Search among 15 zinc vacancies for a defect formation energy of 4.960 eV, tolerance 0.200 eV. Each candidate run separately with PET-OMat-S+D3(BJ) in UPET. Earlier calculations give the outward shift of the neighbours of each candidate. They are listed below.

| candidate | crystal structure | defect | mean outward shift of neighbours (Å) |
|---|---|---|---|
| MgZnCdO3 | P3m1 | Zn vacancy, cell of 23 atoms | 0.2 |
| Zn5SeS4 | I-4 | Zn vacancy (next to 3 S and 1 Se), cell of 29 atoms | -0.1 |
| Mg3Zn2O5 | R-3m | Zn vacancy, cell of 39 atoms | 0.1 |
| ZnHgS2 | Cm | Zn vacancy, +0.5% biaxial strain in the (10-10) plane, cell of 31 atoms | -0.1 |
| CaZnF4 | I4_1/a | Zn vacancy, cell of 23 atoms | 0.5 |
| Mg3Zn2CdO6 | P3m1 | Zn vacancy (site 2 of 2), cell of 35 atoms | 0.4 |
| BaZnAsF | P4/nmm | Zn vacancy, cell of 31 atoms | 0.0 |
| HgZnTe2 | R3m | Zn vacancy, +2.4% biaxial strain in the (0001) plane, cell of 27 atoms | -0.1 |
| MgZn5Se3S3 | P3m1 | Zn vacancy (site 4 of 5), cell of 35 atoms | -0.2 |
| ZnSiN2 | P3m1 | Zn vacancy, cell of 35 atoms | 0.0 |
| ZnCO3 | R-3c | Zn vacancy, cell of 39 atoms | 0.1 |
| Zn3CdS4 | P3m1 | Zn vacancy (site 2 of 3), cell of 31 atoms | -0.1 |
| MgZnO2 | P3m1 | Zn vacancy, cell of 35 atoms | 0.2 |
| Zn3Se2S | P3m1 | Zn vacancy (next to 1 S and 3 Se), cell of 23 atoms | -0.1 |
| Mg2ZnCdO4 | Cm | Zn vacancy, cell of 31 atoms | 0.2 |

We pick using a trend seen before in zinc vacancies. Those with a larger outward shift of the neighbours mostly have a higher defect formation energy. The trend is not assumed beyond zinc vacancies. Began with the Zn vacancy in ZnHgS2, which gives 3.390 eV. Too low a result points to a larger outward shift of the neighbours, and the Zn vacancy in Mg3Zn2O5, at 0.1 Å, is calculated next, yielding 4.989 eV. This is the crystal we were looking for. The search ends.